Screening crystals of space group P6_3mc for a target volume per atom

Using SevenNet-0+D3(BJ) in SevenNet, I went through 11 crystals of space group P6_3mc one at a time to find one with a volume per atom of 13.7 Å³, allowing 0.4 Å³. Each candidate's mean atomic mass was known in advance and is given here.

```
candidate  mean atomic mass (u)
ZnS                          49
GaInS2                       62
CdS                          72
Ga2SeS                       63
SnC                          65
SiCO4                        17
SiGeO4                       27
SnS2                         61
MgS                          28
GeSnO4                       43
HgS                         116
```

I relied on a trend seen in earlier results for crystals of space group P6_3mc: a higher mean atomic mass mostly came with a larger volume per atom. The search began with MgS, for which I got 22.2 Å³. The result was above the target, so the next candidate needed a lower mean atomic mass. I chose SiCO4 (17 u), which gave 13.6 Å³. Since that was close enough to 13.7 Å³, this crystal was the one sought.